Screening crystals that contain indium for a target shear modulus

Among 12 crystals that contain indium, a crystal is sought whose shear modulus equals 18.39 GPa to within 2.00 GPa. Candidates are calculated one after the other with MACE-MPA-0 in MACE 0.3.16.

Earlier calculations provide the mean nearest-neighbour distance for each candidate, as given in the following table.

```
candidate,structure,mean nearest-neighbour distance (Å)
InCuSnBi,P3m1,2.8192
CaIn3,Cu3Au type,3.3446
Al4In2As3N3,Cm,2.0890
In2Pt,antifluorite,2.8051
AlGa4In3Sb8,Cm,2.7146
Na5InSe2S2,P2_1,2.6970
InFeH2O4,Pm,1.4286
In4AsP3,P-43m,2.6022
CrInO3,Pna2_1,2.0463
InPbSe2,P4/mmm,3.0395
In3Ru2Pb,Pmma,2.7832
GaIn2Sb2P,I-4m2,2.6516
```

Among crystals that contain indium, a larger mean nearest-neighbour distance has mostly gone with a lower shear modulus in earlier results, and the search makes use of this.

The first candidate is Al4In2As3N3, whose shear modulus comes out as 35.41 GPa.

The result lies above the target. Moving to a larger mean nearest-neighbour distance, the next candidate is In4AsP3, at 2.6022 Å, and it gives 26.32 GPa.

A straight line through the last two results puts the target at a mean nearest-neighbour distance of about 3.0499 Å. Of those left, InPbSe2 comes nearest (3.0395 Å), and it gives 18.16 GPa.

The target is reached with InPbSe2, whose calculated value is 18.16 GPa, after three runs.